The aim is to find the thickness of a film with (10-10) faces at which the minimum direct gap of ZnTe (wurtzite) reaches 3.05 eV, within 0.03 eV. This is determined by calculations with HSE06@PBE in GPAW 26.7.0. These calculations start from structures relaxed with a different method, PBEsol. Only the settings 3.7, 7.4, 11.1 and 14.8 Å can be used for the runs.

The first setting tested was 14.8 Å, giving 2.48 eV. The first run was made at the extreme end of the available settings, and its result was too low. Only settings on one side therefore remain, and 11.1 Å was taken next. It gave 2.56 eV. The step was too small. A run further along, at 7.4 Å, resulted in 2.62 eV. The change was in the right direction but insufficient, and 3.7 Å was therefore tried next, yielding 3.06 eV. The target of 3.05 eV is thereby met within the tolerance, and the search was stopped.